Data for crystals that contain germanium: locating a given volume per atom

The aim is to find which of 11 crystals that contain germanium has a volume per atom of 26.872 Å³, to within 0.600 Å³. The volume per atom is calculated with PET-OMat-S+D3(BJ) in UPET, one candidate at a time. The table below gives the known mean atomic mass of each candidate.

```
candidate   structure  mean atomic mass (u)
Si5GeN8           I-4                 23.22
GeSn5C4           I-4                 71.42
GePbP2           P3m1                 85.44
Li2GeO3        Cmc2_1                 22.42
HfTiGe2O8        Pmm2                 41.63
ZnCu2GeSe4        I-4                 72.62
Zr2HfGeO8        Amm2                 46.80
ZnGeN2            R3m                 41.51
SiGe5N8          R-3m                 35.95
Si3Ge4Pb         Amm2                 72.75
GeO2         P4_2/mnm                 34.88
```

The choice is guided by earlier results for crystals that contain germanium: within that group, those with a higher mean atomic mass mostly show a larger volume per atom.

The search starts with HfTiGe2O8, which gives 11.239 Å³. The result is below the target, which points to a crystal with a higher mean atomic mass. GePbP2, whose mean atomic mass is 85.44 u, gives 26.840 Å³. This is the crystal sought, as its value is close enough to 26.872 Å³.